Here we search for the biaxial strain in the (10-10) plane that gives GaAs (wurtzite) a band gap of 0.29 eV, with a tolerance of 0.01 eV, by running PBEsol+D3 calculations in SIESTA. Runs are available at -2, -1, 0 and +1 % and at no other settings.

To begin, we try 0 %. The result is 0.49 eV.

The value is above the target, but a single run does not show the direction. A second run at -2 % gives 0.59 eV.

We moved away from the target, so the next run is on the other side, at +1 %. The result is 0.29 eV.

That result is close enough to 0.29 eV, and we can stop.